Dependence of the Fermi velocity of HfTiCN (P4/mmm) on biaxial strain in the (001) plane

At which biaxial strain in the (001) plane does the Fermi velocity of HfTiCN (P4/mmm) equal 6.56 ×10⁵ m/s, within 0.01 ×10⁵ m/s? PBE calculations in VASP are used to answer this. Runs are available at 0, +0.75, +1.5 and +2.25 % and at no intermediate or further settings.

The first calculation is done at 0 % and gives 6.70 ×10⁵ m/s. The first run used a setting at one end of the available range, and the result was too high. Only settings on one side are therefore left, and +1.5 % was run next. It gave 6.56 ×10⁵ m/s. The result is within the tolerance, which ends the search. In total, two runs were needed.